## A target Debye temperature among crystals that contain niobium

The target is a Debye temperature of 263 K, within 10 K, and the candidates are 13 crystals that contain niobium. Calculations with SevenNet-0 in SevenNet 0.13.0 are run for one of them at a time. For each candidate the volume per atom is known from earlier calculations, and the values are as follows.

\begin{tabular}{lrr}
\hline
candidate & structure & volume per atom (Å³) \\
\hline
HfTiTaNbN4 & P2/m & 10.770 \\
Ti2NbSnO8 & Imm2 & 11.620 \\
NbSiC2 & Cm & 11.634 \\
YNbO4 & Imm2 & 22.770 \\
Ta2NbVO8 & C222 & 13.293 \\
La2NbVO8 & I-4 & 14.193 \\
TaNbN2 & P3m1 & 13.333 \\
Zr3Ti2NbN6 & C2/m & 11.326 \\
TaNbCo4 & Pmma & 12.763 \\
TiNbCN & P3m1 & 10.806 \\
Sr2NbBiO6 & Amm2 & 24.344 \\
Hf2Ti2NbC2N3 & Imm2 & 11.040 \\
NbMo & CsCl type & 17.022 \\
\hline
\end{tabular}

In earlier results for crystals that contain niobium, the volume per atom and the Debye temperature mostly move in opposite directions: a larger volume per atom tends to come with a lower Debye temperature. This informs which candidate we take.

First we calculate Ti2NbSnO8 and obtain 570 K. Since the value is too high, we pick a candidate with a larger volume per atom. That is YNbO4, at 22.770 Å³, which yields 273 K. That matches the target of 263 K, so this crystal is the one sought.